For Si2GeSnO8 (Pmmm), we want a minimum direct gap of 2.1 eV (within 0.1 eV) and ask which biaxial strain in the (001) plane gives it. Calculations with PBEsol in GPAW were used to find out. The runs were limited to 0, +1, +2 and +3 %, so no other settings were available to us.

At +2 %, the result is 1.6 eV.

This is lower than we want, and we need a second point to see which way to go. At +3 % we get 1.3 eV.

From a straight line through the last two runs we expect the target at about +0.3 %. The nearest setting is 0 %, giving 2.1 eV.

We stopped here, since this result is within the tolerance. In total the search took three runs.

All of the runs described so far are summarised in the table below, in the order in which they were made.

| strain (%) | minimum direct gap (eV) |
|---|---|
| 2 | 1.6 |
| 3 | 1.3 |
| 0 | 2.1 |